## Worked example: the pressure at which NaYAsBr (R3m) reaches a given minimum direct gap

At what pressure does the minimum direct gap of NaYAsBr (R3m) reach 1.914 eV, to within 0.020 eV? We answer this with calculations using LDA (VWN) in FLEUR. The crystal structures had been relaxed beforehand with LDA. The settings at which a run can be made are 0, 2, 4, 6 and 8 GPa, and none besides.

A first calculation at 0 GPa yields 2.027 eV. The opening run, at an extreme setting, gave too high a value. That leaves settings on a single side. Next is 4 GPa, with a result of 1.827 eV. Drawing a straight line through the two most recent results, we expect the target near 2.3 GPa. We therefore run at 2 GPa, the closest setting to hand, and obtain 1.923 eV. This lies within the tolerance, so we are finished after three runs.